# A target elastic constant C33 among crystals that contain copper

We search 11 crystals that contain copper for an elastic constant C33 of 133.2 GPa, within 10.0 GPa, calculating one candidate after another with PET-OMat-S in UPET.

Earlier calculations provide the formation energy for every candidate, listed in the following table.

| candidate | structure | formation energy (eV/atom) |
|---|---|---|
| CoNi2Cu2Rh | P3m1 | 0.079 |
| Co2Cu | I4/mmm | 0.103 |
| CaGaCuP2 | I-4m2 | −0.501 |
| NbNiCu2 | F-43m | 0.019 |
| Li2Cu2SnS4 | I-42m | −0.501 |
| Co3Cu3Sb2 | P4mm | 0.119 |
| Mn3Cu3Sn2 | P4mm | 0.073 |
| CoCu2GeTe4 | I-42m | −0.044 |
| CuRu3 | P-6m2 | 0.118 |
| CaCu2GeSe4 | I-42m | −0.622 |
| CuGeTeS | R3m | −0.043 |

Among crystals that contain copper, a higher formation energy has mostly gone with a higher elastic constant C33 in earlier results. That guides which candidate we try. The first calculation, for Co3Cu3Sb2, gives an elastic constant C33 of 181.5 GPa. Since that is too high, we choose CuGeTeS, with a lower formation energy of −0.043 eV/atom, and obtain 96.1 GPa. A linear estimate through the last two points suggests a formation energy near 0.027 eV/atom. NbNiCu2, with 0.019 eV/atom, is the nearest candidate left, and it gives 173.0 GPa. Look at the interval first. The rule and the results put the wanted formation energy between −0.043 eV/atom and 0.019 eV/atom. Then look at what is still untried: none of it lands in that interval. That leaves CuGeTeS as the closest result, at 96.1 GPa, after three runs.